**Searching over the biaxial strain in the (001) plane to reach a target mean nearest-neighbour distance for Zr2NiPtSi4 (Cmc2_1)**

The task was to find the biaxial strain in the (001) plane that brought the mean nearest-neighbour distance of Zr2NiPtSi4 (Cmc2_1) to 2.4760 Å, within 0.0005 Å. Each run was a PET-MAD-S 1.6 calculation done in UPET. We restricted ourselves to 0, +0.75, +1.5 and +2.25 %, because no calculations could be carried out at any other setting.

We started at +2.25 % and got 2.4820 Å. At this point the value was too high. We knew that stretching a crystal usually moves its atoms apart, so we chose +1.5 % as the next setting, on the side that this pointed to. It gave 2.4788 Å.

We drew a straight line through the last two results. It crossed the target at about +0.84 %, so we ran the nearest available setting, +0.75 %, and got 2.4758 Å. That was close enough, and the search ended here.